### Searching crystals of three elements for a target elastic constant C33

Which of 9 crystals of three elements has an elastic constant C33 of 86 GPa, within 7 GPa? The elastic constant C33 is calculated with PET-MAD-S 1.6 in UPET 0.3.1, one candidate at a time. Earlier calculations give the volume per atom of each candidate, as listed below.

```
candidate  structure  volume per atom (Å³)
Li5AgCl6       P-3m1                 17.62
ScInN2         P-4m2                 15.11
Zr4HfN5         R-3m                 12.07
SiPbC2         I-42d                 13.88
Cd6Te5Se       P-3m1                 27.31
La2Br3Cl3        P-6                 29.01
Al2Ga5Ge        P3m1                 21.84
Na3Li3As2       P3m1                 20.65
Si5GeC4          R3m                 12.64
```

Among crystals of three elements, a larger volume per atom mostly goes with a lower elastic constant C33, according to earlier results. The choice of candidate follows this.

First up is Si5GeC4, with a result of 103 GPa.

The result is too high. Next is SiPbC2, whose volume per atom is larger at 13.88 Å³, and it gives 234 GPa.

Against expectation, the value for SiPbC2 moves off target. Other factors besides volume per atom play a part, and the search goes on. Since the value is too high, Al2Ga5Ge follows, with its larger volume per atom of 21.84 Å³. The result is 85 GPa.

This crystal meets the target within the tolerance, which ends the search.